The formation energy of crystals that contain germanium and the search for a target value

For a set of 10 crystals that contain germanium, the task is to find one with a formation energy of -0.7359 eV/atom, within 0.0800 eV/atom. Candidates are calculated one by one with PBE in Quantum ESPRESSO 7.5.

Earlier calculations provide the volume per atom of each candidate, as listed below.

| candidate | volume per atom (Å³) |
|---|---|
| Si4Ge3C (P3m1) | 18.9 |
| Si4GeSn3 (Cm) | 26.2 |
| Si2GeSnO8 (Pm) | 9.5 |
| GeSn3C2 (Imm2) | 21.6 |
| Ti4Ni4PtSi2Ge (Pm) | 13.9 |
| Ti3GeC2 (P6_3/mmc) | 12.4 |
| CaMn2Ge2 (I4/mmm) | 17.5 |
| ScAuGe (half-Heusler) | 20.7 |
| ScGeSbTe2Se2 (I-4m2) | 28.5 |
| GeO2 (P4_32_12) | 15.8 |

For crystals that contain germanium, earlier results show that a larger volume per atom mostly goes with a higher formation energy, and the choice of candidates followed this trend.

Starting with Si4GeSn3, the calculated formation energy is 0.1475 eV/atom.

Too high, so a crystal with a smaller volume per atom is tried: Si4Ge3C, at 18.9 Å³, which gives 0.2890 eV/atom.

Against the rule of thumb, Si4Ge3C gives a result further from the target. The volume per atom alone therefore does not decide the outcome, and the search goes on. Since the value is too high, the next candidate is Ti3GeC2, with a smaller volume per atom of 12.4 Å³. Its result is -0.8991 eV/atom.

A straight line through the last two results suggests a volume per atom near 13.3 Å³. Of those remaining, Ti4Ni4PtSi2Ge (13.9 Å³) is closest, and it gives -0.6966 eV/atom.

The result matches the target of -0.7359 eV/atom within the tolerance, so this crystal is the one sought.